Search for the thickness of a film with (11-20) faces that brings the density of states near the Fermi level of TaWN2 (P-6m2) to 0.782 states/eV per atom, within 0.020 states/eV per atom. The values are calculated with PBE in SIESTA 5.4.2. Runs can be made only at 4.4, 5.8, 7.3 and 8.7 Å. Settings in between cannot be run.

The first run is at 8.7 Å. It gives 0.361 states/eV per atom. The first run used a setting at one end of the range. Its result was too low. Only settings on one side remain. The next run uses 7.3 Å and gives 0.457 states/eV per atom.

The last step went the right way but not far enough. The next run is at 5.8 Å, further on. It gives 0.560 states/eV per atom. The value moved toward the target but did not reach it. A run further on, at 4.4 Å, gives 0.794 states/eV per atom. The target was 0.782 states/eV per atom. This result is within the tolerance, so the search ends.